Target density in crystals that contain sulfur

The task is to identify which of 14 crystals that contain sulfur has a density within 0.2 g/cm³ of 4.5 g/cm³, calculating the density with SevenNet-0 in SevenNet 0.13.0 for one candidate at a time. The mean atomic mass of each candidate is already known and listed below.

```
candidate,structure,mean atomic mass (u)
Ca2Ti2SO5,Amm2,28.79
LuHS,P4/nmm,69.35
Mg3Se2S,P3m1,43.82
ZrHf3S8,Pmm2,73.60
ZrSnSe2S2,P-4,72.00
ZrS2,Fd-3m,51.78
MgCdTeS,P3m1,74.09
Cd3Se2S,P3m1,87.87
PdS2,Pa-3,56.85
AlCu2BS4,I-4,36.64
CaYPS,P4/mmm,48.00
ZrHfSO,P3m1,79.44
Al2TeS2,I4_1md,49.14
Hf2S,P6_3/mmc,129.68
```

Earlier results show a trend for crystals that contain sulfur. Those whose mean atomic mass is higher mostly have a higher density, and this guides the selection.

For ZrHf3S8, the first candidate, the density comes out at 6.0 g/cm³. That is too high, so a crystal with a lower mean atomic mass comes next: PdS2, with a mean atomic mass of 56.85 u. It gives 5.5 g/cm³. Since the value is above the target, the next candidate has a lower mean atomic mass: CaYPS at 48.00 u, giving 3.5 g/cm³. The last two results, on a straight line, place the target near a mean atomic mass of 52.42 u. We take ZrS2, the closest of the rest at 51.78 u, and obtain 3.6 g/cm³. Based on the results so far and the search rule, the wanted crystal should have a mean atomic mass between 51.78 u and 56.85 u. None of the untried candidates lies in this range. The closest result was that of ZrS2, at 3.6 g/cm³.